This search determines the share of Si replaced by Sn that brings the lattice parameter c of SiGe (wurtzite) to 7.180 Å, within 0.030 Å. Calculations use PBE and are performed in GPAW. Runs are available only at the following settings: 0, 33.3, 66.7, 83.3 and 100 %.

First run: setting 66.7 %, result 6.954 Å. This is below the target. One run does not show in which direction to move, so a second run is made at 33.3 %. It gives 6.728 Å.

The value moved away from the target, so the setting is changed to the other side, 83.3 %. Result: 7.077 Å. A straight line through the two most recent results crosses the target at approximately 98 %. Calculated at 100 %: 7.188 Å. This is within the tolerance, and the search ends.